Of 11 crystals of space group I4/mmm, one was sought with a transverse speed of sound of 2.105 km/s, within 0.100 km/s. The transverse speed of sound was calculated candidate by candidate, using r2SCAN in the unnamed plane-wave code. Before the runs, the mean atomic mass of all candidates was available, as follows.

| candidate | mean atomic mass (u) |
|---|---|
| Zr2HfCN2 | 66.8 |
| Nb2Si2C3 | 39.7 |
| Ta3NbC4 | 85.5 |
| Y2AlIn5 | 97.4 |
| Al4Pt | 60.6 |
| Ba2Fe2H2Se2O | 62.5 |
| NiCu2Pt | 95.2 |
| NbSi2 | 49.7 |
| Ba3Zr2O7 | 58.9 |
| NiCu2Ag | 73.4 |
| Ti2MoN3 | 39.0 |

The next candidate was chosen using earlier results for crystals of space group I4/mmm, in which a higher mean atomic mass mostly came with a lower transverse speed of sound. The search began with Ti2MoN3. Result: 4.598 km/s. Above target, so the search went to NiCu2Pt, whose mean atomic mass of 95.2 u is higher. Result: 2.110 km/s. That matched the target of 2.105 km/s within the tolerance, and the search among crystals stopped here.